Calculations with PBEsol in SIESTA 5.4.2 were used to find the pressure at which InCo4Bi (P-6m2) attains a density of states near the Fermi level of 1.63 states/eV per atom, within 0.03 states/eV per atom. Runs are restricted to the settings 0, 3, 6 and 12 GPa.

A first run was made at 12 GPa and gave 1.54 states/eV per atom.

With the first run placed at the end of the range and its value found to be too low, the settings on one side were excluded. The calculation at 6 GPa followed and gave 1.68 states/eV per atom. The search ended without a suitable setting. The target of 1.63 states/eV per atom lies between the results for the neighbouring settings 6 GPa and 12 GPa, but neither is within the tolerance. The closer of the two is 6 GPa, with 1.68 states/eV per atom, and a straight line between the two results reaches the target at about 8.1 GPa.